Here I determine, with PET-MAD-S 1.6 calculations in UPET 0.3.1, the share of S replaced by Se at which BaS2 (C2/c) has a mean nearest-neighbour distance of 2.47 Å within 0.01 Å. Runs were possible only at 0, 25, 50, 75 and 100 %, so the answer is limited to these settings.

At 50 %, the first result is 2.59 Å.

As the value is too high and one run leaves the direction open, my second run is at 25 %, with 2.52 Å.

A straight line through the last two runs reaches the target at about 7 %. The nearest available setting is 0 %, which gives 2.47 Å.

This is within the tolerance, so I stopped after three runs.